Target: an effective hole mass of 0.215 mₑ ± 0.005 mₑ for GaAlAs2 (Cm). Setting varied: share of As replaced by P. Method: PBEsol, run in Quantum ESPRESSO 7.5. The accessible settings are limited to 0, 33.3, 66.7, 83.3 and 100 %.

The search starts at 33.3 %, which gives 0.205 mₑ.

Since the value is too low and the direction is not yet known, the next run is at 66.7 %. It gives 0.217 mₑ. That is within the tolerance. The search stops here, after two runs.